# Determination of the biaxial strain in the (0001) plane at which LiAlS2 (P3m1) attains a prescribed in-plane stress

The aim is to find the biaxial strain in the (0001) plane that brings the in-plane stress of LiAlS2 (P3m1) to 2.944 GPa, within 0.300 GPa. This is done by a sequence of calculations with WC in GPAW. The settings open to calculation are restricted to -3, -1.5, +1.5 and +3 %.

The starting point is -3 %, for which -3.542 GPa is found.

The value obtained so far is too low. Since more stretching needs more tensile stress, the next run is made at +1.5 %, which gives 1.535 GPa.

A straight line through the last two runs reaches the target at about +2.7 %. The nearest available setting is +3 %, which gives 2.927 GPa.

The deviation from the target of 2.944 GPa is within the tolerance, so the search stops here, after three runs in all.